This search goes through 11 crystals of space group Amm2, calculating one formation energy at a time with LAK in VASP, until one comes within 0.10 eV/atom of -2.36 eV/atom. Here are the candidates with their mean atomic mass, which is known in advance.

| candidate | mean atomic mass (u) |
|---|---|
| KScHf2O6 | 53.70 |
| K5PS4Cl2 | 35.47 |
| Al2In2Sb3As | 90.48 |
| Ge5C3 | 49.90 |
| AlGa3Bi2P2 | 89.51 |
| Y3Sc3FeSb2 | 77.88 |
| ScPb2BiO6 | 76.43 |
| KScZr2O6 | 36.25 |
| Li8SiGeO8 | 15.79 |
| KScTi2O6 | 27.58 |
| Y3Sc3FeP2 | 57.71 |

We can narrow the search with a trend seen in earlier results for crystals of space group Amm2: those with a higher mean atomic mass mostly also have a higher formation energy. The search starts with Ge5C3, which gives 0.94 eV/atom. That is too high. Moving to a lower mean atomic mass, we take Li8SiGeO8, whose mean atomic mass is 15.79 u. Its result is -2.39 eV/atom. With a result this close to -2.36 eV/atom, this crystal is the answer, found after two runs.